We search 8 crystals of three elements for one with a mean nearest-neighbour distance of 1.9633 Å within 0.0100 Å, calculating the mean nearest-neighbour distance with rigid-ion Morse in LAMMPS for one candidate at a time.

The following table gives the mean atomic mass of each candidate, available before the search.

\begin{tabular}{lrr}
\hline
candidate & structure & mean atomic mass (u) \\
\hline
Mg5ZnO6 & Amm2 & 24 \\
Zr3SnO8 & C2/m & 43 \\
BaZrO3 & Imma & 55 \\
Mn2SiO4 & spinel & 29 \\
BaSiO3 & cubic perovskite & 43 \\
Li2Si2O5 & Ccc2 & 17 \\
GeSn3O8 & Cm & 46 \\
ZrMnO3 & R3c & 39 \\
\hline
\end{tabular}

Earlier results for crystals of three elements show that those with a higher mean atomic mass mostly have a larger mean nearest-neighbour distance, and this trend guides the choice among the candidates.

The first candidate, BaZrO3, gives 2.2719 Å.

This is too high, so we turn to a crystal with a lower mean atomic mass: ZrMnO3, with 39 u, gives 2.0964 Å.

A linear estimate from the last two points suggests a mean atomic mass near 27 u. The closest remaining candidate is Mn2SiO4, at 29 u, giving 1.7952 Å.

Search terminated without result. From the results so far and the search rule, the sought crystal should have a mean atomic mass between 29 u and 39 u. None of the untried candidates falls in this interval. Closest value obtained: 2.0964 Å, for ZrMnO3.